We searched 11 crystals of space group P31m that contain nitrogen for one with an elastic constant C13 of 59.2 GPa, within 4.0 GPa, calculating the elastic constant C13 of each candidate in turn with MACE-MPA-0 in MACE.

Earlier calculations had given the mean nearest-neighbour distance for every candidate. The values were as follows.

| candidate | mean nearest-neighbour distance (Å) |
|---|---|
| ZrAlN | 2.1218 |
| Al2Ga3InAs3N3 | 2.1113 |
| ScGa3In2N6 | 2.0072 |
| TaNbN | 2.1623 |
| Al2Ga3InP3N3 | 2.0794 |
| Mg3Si2GeN6 | 1.8135 |
| In6As3P2N | 2.4473 |
| Al3Ga2InN6 | 1.9353 |
| Cd2BiTe6N | 2.6207 |
| In6P5N | 2.4169 |
| HfAlN | 2.1056 |

For crystals of space group P31m that contain nitrogen, earlier results had shown that the mean nearest-neighbour distance and the elastic constant C13 mostly moved in opposite directions, with a larger mean nearest-neighbour distance giving a lower elastic constant C13. We relied on this when choosing. The first candidate was Al2Ga3InAs3N3, whose elastic constant C13 came out at 51.6 GPa. With the result too low, we chose Al2Ga3InP3N3, whose mean nearest-neighbour distance of 2.0794 Å was smaller. Its calculation gave 54.5 GPa. Since the value was too low, the next candidate had a smaller mean nearest-neighbour distance. This was ScGa3In2N6, with a mean nearest-neighbour distance of 2.0072 Å, and it gave 67.2 GPa. The search ended without a match. From the results so far and the rule that guided the search, the wanted crystal was expected to have a mean nearest-neighbour distance between 2.0072 Å and 2.0794 Å, but none of the untried candidates fell in that range. The closest result was that of Al2Ga3InP3N3, at 54.5 GPa.